# Pressure required for a target lattice parameter c in HfO2 (P4_2/nmc)

A target lattice parameter c of 5.08 Å, with a tolerance of 0.01 Å, is set for HfO2 (P4_2/nmc). The required pressure is located by calculations with PBE in VASP. Only the settings 0, 5, 10, 15 and 20 GPa are available for runs.

The first run, at 0 GPa, gives 5.23 Å. Because pressure usually shortens the lattice parameters, and the value so far is too high, the search was moved to 10 GPa. A value of 5.10 Å was found. Since the target was approached but not reached, the next run is made further on, at 15 GPa, giving 5.05 Å. Between the adjacent settings 10 GPa and 15 GPa the result passes 5.08 Å, but neither run is within the tolerance. The search therefore ends with no setting found. 5.10 Å, for 10 GPa, is the closest value, and a straight line between the two results reaches 5.08 Å at about 12.0 GPa.